The question addressed here is at which biaxial strain in the (10-10) plane the density of SiC (P6_3mc) comes to 3.13 g/cm³ within 0.01 g/cm³. Calculations with EDIP in LAMMPS 22 Jul 2025 provide the answer. Runs can be carried out at -0.8, 0, +0.8 and +1.6 %, and at no other setting.

Starting at 0 %, the calculation returns 3.21 g/cm³.

Physical reasoning fixes the next step. The present value is too high, and stretching a crystal usually lowers its density, so the search continues with +1.6 %, giving 3.14 g/cm³. This satisfies the tolerance, which concludes the search.